Among 11 films that contain tin, we look for one whose surface energy is 1.041 J/m², give or take 0.050 J/m², using MACE-MPA-0 in MACE to calculate one candidate after another.

Earlier calculations supply one number per candidate, the mean nearest-neighbour distance:

| candidate | crystal structure | film | mean nearest-neighbour distance (Å) |
|---|---|---|---|
| Si3GeSnC3(11-20) | R3m | 8.4 Å | 1.974 |
| CsRbSnBr6(110) | F-43m | 15.7 Å | 2.902 |
| NiCuAgSn(100) | Pmn2_1 | 6.7 Å | 2.667 |
| PbSnS2(110) | Pmc2_1 | 14.8 Å | 2.649 |
| Cs2SnCl6(111) | Fm-3m | 12.4 Å | 2.751 |
| Ni2AuSn(001) | Cmcm | 6.4 Å | 2.614 |
| Si2Ge2SnC(11-20) | P3m1 | 3.8 Å | 2.127 |
| Ni3Sn3Bi(010) | Cm | 8.2 Å | 2.599 |
| AlAuSn2(11-20) | P-3m1 | 6.8 Å | 2.774 |
| Ti2NiSn(100) | Ama2 | 6.8 Å | 2.600 |
| MnNi2Sn(110) | Heusler | 8.4 Å | 2.554 |

Among films that contain tin, a larger mean nearest-neighbour distance has mostly gone with a lower surface energy in earlier results, and the search uses this to pick candidates.

The first candidate is AlAuSn2(11-20), with a surface energy of 0.508 J/m².

Since the result is too low, the search turns to MnNi2Sn(110), whose mean nearest-neighbour distance is smaller at 2.554 Å. Its result is 1.279 J/m².

A straight-line estimate from the last two runs calls for a mean nearest-neighbour distance of around 2.622 Å. Next comes Ni2AuSn(001), the nearest remaining candidate at 2.614 Å, which gives 1.031 J/m².

This is the crystal the search was looking for, found after three runs.